### Searching films with (111) faces for a target surface energy

Among 13 films with (111) faces, we look for a surface energy of 2.317 J/m² within 0.090 J/m², computing each candidate with MACE-MPA-0 in MACE. Before the search starts, we list the mean nearest-neighbour distance of each candidate from earlier calculations.

```
candidate,crystal structure,film,mean nearest-neighbour distance (Å)
Fe(111),bcc,4.9 Å,2.3858
Co3Au(111),Cu3Au type,6.3 Å,2.4874
Ni3Pt(111),Cu3Au type,8.4 Å,2.5423
Mg2Pb(111),antifluorite,4.0 Å,2.9303
Ru3Sb(111),Cu3Au type,6.8 Å,2.7161
Mg2Si(111),antifluorite,18.3 Å,2.7208
ZnPt3(111),Cu3Au type,8.9 Å,2.7392
AuPt3(111),Cu3Au type,11.6 Å,2.8070
CoSi2(111),fluorite,18.4 Å,2.3104
Cu(111),fcc,16.8 Å,2.5646
Mg3Cd(111),Cu3Au type,12.7 Å,3.1412
Mo(111),bcc,5.4 Å,2.5469
MnPt3(111),Cu3Au type,11.2 Å,2.7576
```

Among films with (111) faces, a larger mean nearest-neighbour distance has mostly gone together with a lower surface energy in earlier results, and the search makes use of this.

The search opens with Cu(111). Its surface energy is 1.228 J/m². The result lies below the target. We move to a smaller mean nearest-neighbour distance and choose Fe(111) (2.3858 Å), which yields 2.676 J/m². The last two results define a line that meets the target at a mean nearest-neighbour distance of roughly 2.4301 Å. We choose Co3Au(111), with 2.4874 Å, and get 1.446 J/m². After three runs, we stop the search. Judging from the results and the rule that guides the search, the wanted crystal has a mean nearest-neighbour distance between 2.3858 Å and 2.4874 Å. No remaining candidate has a mean nearest-neighbour distance in this interval. Of the computed crystals, Fe(111) comes closest, with 2.676 J/m².